The question is at which pressure the mean nearest-neighbour distance of WMoO6 (P4mm) reaches 1.802 Å, within 0.001 Å. It is answered by calculations with PBEsol in GPAW. At settings other than 0, 3, 6 and 9 GPa, no runs could be done.

The calculation at 0 GPa serves as a starting point and gives 1.805 Å.

The current result is too high, and pressure usually brings the atoms closer together. This fixes the side on which the next setting is chosen. At 3 GPa the calculation gives 1.802 Å. The deviation from the target is now within the tolerance, and the search is concluded.